## Tuning the mean nearest-neighbour distance of Mo (bcc) by biaxial strain in the (001) plane

Find the biaxial strain in the (001) plane at which Mo (bcc) has a mean nearest-neighbour distance of 2.730 Å, within 0.001 Å. The runs use PBEsol in GPAW 26.7.0. The available settings are limited to 0, +0.8, +1.6 and +2.4 %.

We begin at 0 % and obtain 2.709 Å. So far the result is too low, and stretching a crystal usually moves its atoms apart. This points to +1.6 %, which gives 2.729 Å. Close enough to 2.730 Å, within the tolerance. Done.